Problem: which of 11 crystals that contain barium has a formation energy of -2.53 eV/atom, within 0.08 eV/atom? The formation energy is calculated for one candidate at a time with PBEsol in VASP 6.6.1.

Here are the candidates together with their volume per atom, taken from earlier calculations.

| candidate | structure | volume per atom (Å³) |
|---|---|---|
| Ba2AlGaSi2H2 | Cm | 20.09 |
| Ba2Na3SrP3 | Amm2 | 26.77 |
| Ba2Al2HgO6 | R-3m | 16.53 |
| BaGe2 | I4_1/amd | 27.31 |
| BaSr3Sn4O12 | Im-3m | 13.60 |
| BaCo2P2 | I4/mmm | 17.30 |
| Ba3Au2O6 | I4/mmm | 16.78 |
| BaNbNO2 | P4mm | 14.15 |
| BaSrPt2O6 | P-6m2 | 14.48 |
| BaCaTa2O6 | I-42m | 13.10 |
| Ba2LaAg5Te6 | C2/m | 29.57 |

Here we rely on earlier results for crystals that contain barium, in which a larger volume per atom mostly goes together with a higher formation energy.

A first calculation on BaSrPt2O6 returns -1.58 eV/atom.

To bring the result down, the search picks a crystal with a smaller volume per atom: BaCaTa2O6 (13.10 Å³). It gives -2.93 eV/atom.

Next, a linear estimate gives a volume per atom of about 13.51 Å³, and BaSr3Sn4O12, with 13.60 Å³, is the closest candidate left. It gives -2.31 eV/atom.

Taken together, the results so far and the rule that guided the search place the wanted crystal at a volume per atom between 13.10 Å³ and 13.60 Å³. None of the untried candidates falls in that interval, so the search ends here without a match. The closest result was that of BaSr3Sn4O12, at -2.31 eV/atom.